Among 14 crystals of three elements, a crystal with a minimum direct gap of 1.603 eV, within 0.100 eV, was sought. The minimum direct gap was calculated for one candidate at a time with LDA in CP2K. Prior to these calculations, the crystal structures were relaxed with r2SCAN+D3(BJ).

The mean atomic mass of each candidate, known beforehand, is listed below.

| candidate | structure | mean atomic mass (u) |
|---|---|---|
| PHF2 | P2_12_12_1 | 17.49 |
| AlB6N7 | Fmm2 | 13.56 |
| AlB5N6 | P-6m2 | 13.76 |
| ZrBrN | Pmmn | 61.71 |
| Bi5SbTe9 | Cm | 154.34 |
| Al4Se3S | P3m1 | 47.11 |
| Ga2TeSe | P6_3mc | 86.50 |
| ZnSi2H6 | P2_1/c | 14.18 |
| Ga4Se3S | P3m1 | 68.48 |
| MgSn3O4 | I4mm | 55.55 |
| MoSeS | Pnma | 68.99 |
| ScHO2 | Cmc2_1 | 19.49 |
| Bi3SbTe6 | Pm | 151.43 |
| AlB5N6 | P-62m | 13.76 |

Earlier results for crystals of three elements show that those with a higher mean atomic mass mostly have a smaller minimum direct gap. This trend guided the choice of candidates. First, AlB6N7 was calculated. The result is 3.568 eV. The value lies above the target. Ga2TeSe, whose mean atomic mass is higher at 86.50 u, was calculated next and gives 0.358 eV. The linear estimate from the last two results is a mean atomic mass of about 58.21 u. The closest remaining candidate is MgSn3O4, with 55.55 u, and it yields 1.665 eV. The result matches the target of 1.603 eV within the tolerance, so this is the crystal sought.